Using rev-vdW-DF2 in Quantum ESPRESSO, I searched for the biaxial strain in the (0001) plane at which C (R-3m) has a density of 2.48 g/cm³, to within 0.01 g/cm³. The available runs cover -3.6, -2.4, -1.2 and 0 % and nothing in between.

The run at 0 % comes out at 2.29 g/cm³. With the value too low, I used what is known from physics: stretching a crystal usually lowers its density. That pointed me to −2.4 %, and the run gave 2.41 g/cm³.

A straight line through the last two runs reaches the target at about −3.8 %. The nearest setting available is −3.6 %, which gives 2.48 g/cm³. This lies close enough to the target of 2.48 g/cm³, and I stopped after three runs.